We search 10 crystals that contain chlorine for a volume per atom of 26.8 Å³ within 0.6 Å³, running PBEsol in GPAW on one candidate after another.

Each candidate's mean atomic mass is already known and appears below.

```
candidate               mean atomic mass (u)
Cs4Sn4Br5Cl7 (Pm)                       82.7
Cs2AlCuCl6 (P-3m1)                      56.9
Rb2KAsCl5F (I4mm)                       48.1
Cs2TeCl6 (Fm-3m)                        67.3
Na3ClO (Pm-3m)                          24.1
Li6ICl5 (Cmmm)                          28.8
Cs2SnPbBr2Cl4 (I4/mmm)                  89.3
Na6Se2ClO8F (Fm-3m)                     26.6
K2GeSnCl6 (Pm)                          48.2
KTlCl2 (P-3m1)                          78.6
```

Earlier results show a trend within crystals that contain chlorine. A higher mean atomic mass mostly comes with a larger volume per atom, which points to the next candidate. The first candidate is Cs2SnPbBr2Cl4, with a volume per atom of 35.9 Å³. Too high. The next choice is Rb2KAsCl5F, with a lower mean atomic mass of 48.1 u, and it returns 28.8 Å³. The straight line through the two latest results hits the target near a mean atomic mass of 36.5 u. Li6ICl5, at 28.8 u, is the nearest remaining choice and returns 18.2 Å³. After three runs, the search stops with no hit. The rule that guides it points to a mean atomic mass from 28.8 u to 48.1 u, and the remaining candidates all lie outside that window. Rb2KAsCl5F comes closest, with 28.8 Å³.